I wanted to find the pressure at which the volume per atom of Ge6O (P-31m) reaches 17.299 Å³, within 0.200 Å³, using PET-OMat-S calculations in UPET. Calculations can be carried out at 0, 5, 10 and 20 GPa and at no other setting.

I started at 0 GPa and obtained 17.866 Å³. The last value was too high. Because pressure lowers the volume per atom, I chose 10 GPa for the next run, and it gave 15.883 Å³. The linear estimate from the two latest runs is 2.9 GPa. Taking the nearest setting, 5 GPa, I obtained 16.710 Å³. This search stops without a setting that meets the tolerance. The target of 17.299 Å³ falls between the results of the adjacent settings 0 GPa and 5 GPa, and neither is close enough. The best available is 0 GPa, which gave 17.866 Å³. A linear estimate between them places the target at about 2.5 GPa.

I summarize the runs in the table that follows, keeping the order in which they were run.

```
pressure (GPa)  volume per atom (Å³)
0                             17.866
10                            15.883
5                             16.710
```